At which biaxial strain in its plane does the ionisation energy of MoO3 (single layer) come to 9.640 eV, within 0.006 eV? We answer this with HSE06@PBE calculations in GPAW. Before these calculations, we relax the crystal structures with PBEsol. Runs are available at 0, +0.5, +1 and +2 % and at no other setting.

The first run, at 0 %, gives 9.584 eV. The opening run at the edge of the range returns a value below the target. That leaves settings on one side only, and +0.5 % comes next, with a result of 9.614 eV. A straight line through the two latest points meets the target near +0.93 %. At +1 %, the closest available setting, we obtain 9.644 eV. That meets the target of 9.640 eV within the tolerance, and the search stops after three runs.